The strain along [001] under uniaxial stress at which the band gap of HfPtSi (half-Heusler) reaches 1.157 eV, within 0.006 eV, was determined from PBE calculations performed with VASP 6.6.1. No runs are possible at settings other than 0, +1, +2 and +3 %.

At 0 %, a value of 1.275 eV was obtained. The first run sat at the edge of the available settings and exceeded the target. The search therefore moved inward to +1 %, where the result was 1.237 eV. Linear estimation from the last two runs gives approximately +3.1 %. The calculation was therefore performed at +3 %, the nearest setting available, and gave 1.159 eV. With this value, the target is reproduced within the tolerance, and the search was terminated.